For MnTe (NiAs type), the task is to tune the biaxial strain in the (0001) plane until the mean nearest-neighbour distance is 2.7640 Å to within 0.0009 Å. The calculations were done with PBEsol in VASP. Runs are limited to -1.5, -1, -0.5 and 0 %, and no other settings are available.

The first run, at -1 %, gives 2.7702 Å. The current value is too high, and stretching a crystal usually moves its atoms apart. That makes -1.5 % the sensible next step. It gave 2.7644 Å. That's within the tolerance, so the search is done.